Which of 8 crystals of three elements has a band gap of 1.623 eV, within 0.070 eV? We calculate the band gap for one candidate at a time, with revTPSS in VASP 6.6.1.

Earlier calculations give the mean nearest-neighbour distance of each candidate:

```
candidate,structure,mean nearest-neighbour distance (Å)
NaSnSb,P4/nmm,3.0746
YNi2Si2,I4/mmm,2.4294
AlAgSe2,I-42d,2.4655
Mo2AlC,P6_3/mmc,2.2761
Al2CS,P3m1,2.0357
Si3SnO8,C2/m,1.8113
YAl3N4,Cmmm,2.0869
Sc3InC,Pm-3m,2.4537
```

Earlier results show a rule for crystals of three elements: if the mean nearest-neighbour distance is larger, the band gap is mostly smaller. The choice follows this rule.

Starting with NaSnSb, we get a band gap of 0.000 eV. This lies below the target. A crystal with a smaller mean nearest-neighbour distance comes next, namely AlAgSe2 (2.4655 Å), and the result is 1.408 eV. From the last two results, a linear estimate gives a mean nearest-neighbour distance of about 2.3725 Å. We take YNi2Si2, the nearest remaining crystal at 2.4294 Å, and get 0.000 eV. The rule of thumb fails for YNi2Si2: its result moved away from the target. The mean nearest-neighbour distance is not the whole story, so we go on. Since the value is too low, the next candidate has a smaller mean nearest-neighbour distance: Al2CS with 2.0357 Å, giving 1.663 eV. That matches 1.623 eV closely enough, and we have found our crystal.